Among 8 films with (11-20) faces that contain palladium, the aim is to find one whose surface energy is 1.59 J/m², within 0.04 J/m². Each candidate is calculated in turn with PBE using VASP. The table below lists the mean nearest-neighbour distance of every candidate, taken from earlier calculations.

| candidate | crystal structure | film | mean nearest-neighbour distance (Å) |
|---|---|---|---|
| CoPdO2(11-20) | R-3m | 7.2 Å | 1.90 |
| InPdSn(11-20) | P3m1 | 3.4 Å | 2.65 |
| NiPd(11-20) | R-3m | 4.0 Å | 2.50 |
| CoPd(11-20) | R-3m | 6.7 Å | 2.50 |
| PdBi(11-20) | NiAs type | 8.6 Å | 2.79 |
| Pd2BiSb(11-20) | P-6m2 | 8.4 Å | 2.72 |
| FePd(11-20) | WC type | 6.8 Å | 2.54 |
| NiPdGe(11-20) | P3m1 | 8.1 Å | 2.42 |

Earlier results for films with (11-20) faces that contain palladium show that those with a larger mean nearest-neighbour distance mostly have a lower surface energy. This guides the choice of the next candidate.

Starting with CoPd(11-20), the surface energy comes out at 1.68 J/m².

Too high, so InPdSn(11-20) is tried next, with a larger mean nearest-neighbour distance of 2.65 Å. Its result is 0.61 J/m².

Since the value is too low, the search turns to a smaller mean nearest-neighbour distance, choosing FePd(11-20) (2.54 Å). It gives 1.57 J/m².

Since the value is within the tolerance, this crystal is the answer, and no further crystals need to be checked.